# Searching oxygen-doped crystals that contain nitrogen for a target substitution energy

The search covers 15 oxygen-doped crystals that contain nitrogen. The goal is a substitution energy of −3.4 eV, within 0.1 eV. One by one, candidates get a PBE calculation in the unnamed plane-wave code.

The change in volume per atom of every candidate is already known from earlier calculations. Here they are.

```
candidate  crystal structure                                                              defect  change in volume (%)
ZrTiN2                  R-3m                                           O-doped, cell of 32 atoms                 0.202
HfTi2N3                 P2/m                                           O-doped, cell of 24 atoms                 0.295
TaWN2                   Pmm2                                           O-doped, cell of 24 atoms                 0.365
MoN                   P6_3mc                                           O-doped, cell of 32 atoms                 0.203
Hf5C3N2                 R-3m                                           O-doped, cell of 30 atoms                −0.263
Y2ScAlN4                R-3m                                           O-doped, cell of 32 atoms                −0.216
Al2PN                   C222  O-doped, +0.8% biaxial strain in the (110) plane, cell of 32 atoms                −2.680
Hf5C2N3                 R-3m                                           O-doped, cell of 30 atoms                 0.254
TaW2Mo2N5               P3m1                                           O-doped, cell of 40 atoms                 0.930
TiPN3                   Amm2                                           O-doped, cell of 30 atoms                 0.361
YSc3InN5                 R3m                                           O-doped, cell of 40 atoms                −0.239
WMoN2                   P3m1                                           O-doped, cell of 32 atoms                 0.430
Nb2CN                   Imm2                                           O-doped, cell of 32 atoms                 0.080
Si3Ge3N8                 P-6                                           O-doped, cell of 42 atoms                 1.395
MgZnSi2N4               P2_1                                           O-doped, cell of 32 atoms                 1.702
```

Earlier results give a useful hint, at least for oxygen-doped crystals that contain nitrogen. The changes in volume per atom and substitution energies mostly move together. So a candidate with a larger change in volume per atom likely has a higher substitution energy. O-doped Y2ScAlN4 comes first. It gives −3.1 eV. Too high. O-doped Hf5C3N2 has a smaller change in volume per atom, namely −0.263 %, so it comes next. It gives −3.2 eV. That is too high. So the next crystal should have a smaller change in volume per atom. We pick O-doped Al2PN, with −2.680 %. It gives −3.4 eV. This crystal is the one that was sought, and the search stops.